This entry seeks a crystal with a minimum optical phonon frequency of 117.55 cm⁻¹, within 2.00 cm⁻¹, among 8 crystals of space group R-3. Each candidate is calculated in turn with LDA, using CP2K. Each candidate's mean atomic mass, known beforehand, is given in the table below.

```
candidate  mean atomic mass (u)
La2SnPbO6                  70.0
Y2SnPbO6                   60.0
CaPbO3                     59.1
Sc2SnPbO6                  51.2
Y2ScAlO6                   34.6
Ge                         72.6
Si                         28.1
SnPbBi2O6                  84.0
```

Earlier results for crystals of space group R-3 show that those with a higher mean atomic mass mostly have a lower minimum optical phonon frequency. This guides the choice of candidate.

1. Y2SnPbO6 is taken first. Its minimum optical phonon frequency is 74.71 cm⁻¹.
2. The value lies below the target, so Si, whose mean atomic mass of 28.1 u is lower, is calculated next, giving 131.02 cm⁻¹.
3. Drawing a straight line through the two latest results gives a mean atomic mass of roughly 35.7 u. Y2ScAlO6, with 34.6 u, is nearest among those remaining and returns 116.93 cm⁻¹.

That result is within the tolerance, and this crystal is therefore the one sought.